Finding the share of Si replaced by Sn at which SiGe (wurtzite) reaches a target lattice parameter c

At which share of Si replaced by Sn does the lattice parameter c of SiGe (wurtzite) come to 6.438 Å, within 0.030 Å? This is determined with PET-OMAD-S in UPET. Computations were restricted to 0, 33.3, 50, 83.3 and 100 %.

The first run, at 33.3 %, gives 6.626 Å. This exceeds the target, and a single point does not show which way to move. A run at 0 % gives 6.442 Å. This is within tolerance of the target, and the search ends.